Among 8 films that contain manganese, one with a net spin moment per atom of 1.66 μB is sought. The tolerance is 0.03 μB. Candidates are calculated one after the other with PBEsol in Quantum ESPRESSO.

The mean nearest-neighbour distance of every candidate is known from earlier calculations. It is listed below.

```
candidate      crystal structure    film  mean nearest-neighbour distance (Å)
MnBi(11-20)            NiAs type   8.4 Å                               2.7836
Mn3Sn(0001)             P6_3/mmc   8.5 Å                               2.5179
CaMnSi(100)               P4/nmm   9.7 Å                               2.5095
MnNi2Ge(110)             Heusler   6.1 Å                               2.4226
Mn2ZnAl(110)              P4/mmm   7.7 Å                               2.5593
MnCoAs(100)               P4/nmm   3.6 Å                               2.3956
MnPd(110)              CsCl type   4.3 Å                               2.6014
MnFe2Ni3(001)               P2/m  12.2 Å                               2.4356
```

Among films that contain manganese, a larger mean nearest-neighbour distance mostly goes with a larger net spin moment per atom. Earlier results show this. The choice of candidate follows from it. First candidate: MnPd(110). The calculation gives 2.31 μB. The result is above the target. So a crystal with a smaller mean nearest-neighbour distance comes next: MnFe2Ni3(001), at 2.4356 Å. It yields 1.67 μB. MnFe2Ni3(001) gives 1.67 μB. That meets the target of 1.66 μB. The search took two runs.